# Choosing among antimony-doped crystals to match a set maximum gap near the Fermi level

The question here is which of 11 antimony-doped crystals has a maximum gap near the Fermi level of 0.38 eV, to within 0.04 eV. We calculate the maximum gap near the Fermi level for one candidate at a time with rev-vdW-DF2 in VASP 6.6.1.

From previous calculations, the distance to the site's neighbours of each candidate is as follows.

```
candidate  crystal structure                      defect  mean distance to neighbours (Å)
WSeS                   P-6m2  Sb-doped, cell of 24 atoms                             2.75
MgPb3O4                 P4mm  Sb-doped, cell of 32 atoms                             2.09
GeBi4Te7               P-3m1  Sb-doped, cell of 36 atoms                             3.19
Ga2SeS                   R3m  Sb-doped, cell of 28 atoms                             2.62
Al2TeSe                 P3m1  Sb-doped, cell of 32 atoms                             2.65
Ge4SnTe4S                R3m  Sb-doped, cell of 30 atoms                             2.91
WMo3Te8                P-6m2  Sb-doped, cell of 36 atoms                             2.75
Mo2SeS3                P-6m2  Sb-doped, cell of 36 atoms                             2.80
SiSn2S4               P2_1/c  Sb-doped, cell of 28 atoms                             2.70
WTeSe                  P-6m2  Sb-doped, cell of 24 atoms                             2.75
SiH                    P-3m1  Sb-doped, cell of 36 atoms                             1.74
```

The choice is guided by earlier results for antimony-doped crystals, in which candidates with a larger distance to the site's neighbours mostly have a smaller maximum gap near the Fermi level.

A first calculation, for Sb-doped Ge4SnTe4S, yields a maximum gap near the Fermi level of 0.53 eV. The result is too high. Choosing a larger distance to the site's neighbours, we take Sb-doped GeBi4Te7, whose distance to the site's neighbours is 3.19 Å, and get 0.38 eV. This crystal is the one sought, which ends the search after two runs.